At which biaxial strain in the (100) plane does the mean nearest-neighbour distance of MnFeCoPt (Pmmm) reach 2.503 Å, within 0.003 Å? We answer this with calculations using PET-OMat-S in UPET. Only the settings -1, -0.5, 0, +0.5 and +1 % can be used for the runs, so we have to pick from this list.

For a start, we try 0 %, which gives 2.517 Å. So far the value is too high. Here some physics helps: stretching a crystal usually moves its atoms apart. Following that, we try -0.5 % and get 2.504 Å. That is close enough to the target of 2.503 Å, so the search stops here after two runs.